The task is to find the biaxial strain in the (0001) plane at which ZnGeN2 (R-3m) has a minimum direct gap of 3.014 eV, to within 0.020 eV, using calculations with PBE0@PBE in GPAW. The crystal structures used here had been relaxed beforehand with PBEsol. The set of possible settings is fixed: runs can be made at -3.6, -2.4, -1.2 and 0 %, but not at any other value.

As a starting point we take 0 %, and the result is 2.797 eV. Run one took an extreme setting and fell short. Settings on one side are all that is left. Trying -1.2 % gives 3.013 eV. This meets the target of 3.014 eV within the tolerance, and the search is complete.